Finding the pressure that gives HfTiSiGe (Pmm2) a set lattice parameter c

The question is which pressure brings the lattice parameter c of HfTiSiGe (Pmm2) to 4.5607 Å, within 0.0100 Å. Each run uses PBE in CP2K 2026.2. Only the settings 0, 2, 4, 6 and 8 GPa are available for runs.

The search starts at 0 GPa and gets 4.7909 Å. It is known that pressure usually shortens the lattice parameters. With the current value too high, the next setting is 4 GPa, giving 4.6729 Å.

On a straight line through the last two points, the target lies at about 7.8 GPa. A run at the nearest setting, 8 GPa, gives 4.5556 Å. The result lies within tolerance, and the search is complete after three runs.